For AlN (wurtzite), the pressure is sought at which the lattice parameter a equals 3.087 Å to within 0.002 Å. The runs are done with PBE in CP2K. Runs are available only at 0, 2, 4 and 8 GPa.

The run at 0 GPa comes first and gives 3.126 Å. So far the value was too high. The next setting, 4 GPa, lies on the side indicated by the fact that pressure usually shortens the lattice parameters. Its result was 3.107 Å. A straight line through the last two runs reaches the target at about 8.2 GPa. The nearest available setting, 8 GPa, gives 3.088 Å. The value is close enough to the target, so no further run is needed. The search took three runs.